The question: at which thickness of a film with (110) faces does the band gap of AlAs (zinc blende) reach 0.64 eV, within 0.03 eV? Calculations with r2SCAN+D3(BJ) in VASP 6.6.1 answer it. Before these calculations, all structures had been relaxed with r2SCAN. Runs are available only at 6, 10, 14.1 and 18.1 Å.

The starting point is 18.1 Å. There the value is 1.32 eV. The search starts at the edge of the range of settings. That first value is already too high. So every remaining candidate lies on one side. Next comes 10 Å. The result is 1.17 eV.

We moved in the right direction, but too little. The next setting, 6 Å, goes further. The result is 0.63 eV. This meets the target. At 6 Å, the value is 0.63 eV. The search took three runs.